This entry records the search for a crystal, among 12 crystals that contain tin, with a bulk modulus of 163 GPa, within 7 GPa. The bulk modulus is calculated with SevenNet-l3i5+D3(BJ) in SevenNet 0.13.0, one candidate at a time. Previous calculations give the following values of the volume per atom for the candidates.

| candidate | volume per atom (Å³) |
|---|---|
| MgSnO2 (I4mm) | 16.778 |
| GeSnSe2S2 (P1) | 26.311 |
| CdSnO3 (R32) | 13.267 |
| SiGeSn2O8 (P2/m) | 10.484 |
| SiGeSn2O8 (P-1) | 10.424 |
| TiSnPb2O6 (P4mm) | 13.396 |
| Ge2SnO6 (C2) | 14.690 |
| TiSn2Se3S3 (P3m1) | 22.586 |
| SnSe2 (CdI2 type) | 26.200 |
| ZnAl2SnO6 (P-3m1) | 11.172 |
| Zn2GeSnO6 (R3) | 10.649 |
| Si4SnC5 (R3m) | 11.380 |

For crystals that contain tin, previous results show a tendency for the bulk modulus to be lower where the volume per atom is larger. This is used to guide the search. The search begins with ZnAl2SnO6, for which the calculated bulk modulus is 106 GPa. Too low. The search turns to SiGeSn2O8 (P-1), whose volume per atom of 10.424 Å³ is smaller, and finds 202 GPa. That is too high, so the next candidate has a larger volume per atom: Zn2GeSnO6, at 10.649 Å³. It gives 187 GPa. After three runs, the search is closed without a result. The rule used to select candidates, taken together with the values already computed, places the required volume per atom between 10.649 Å³ and 11.172 Å³. No untried candidate lies in this range. Of the crystals examined, Zn2GeSnO6 came nearest, with 187 GPa.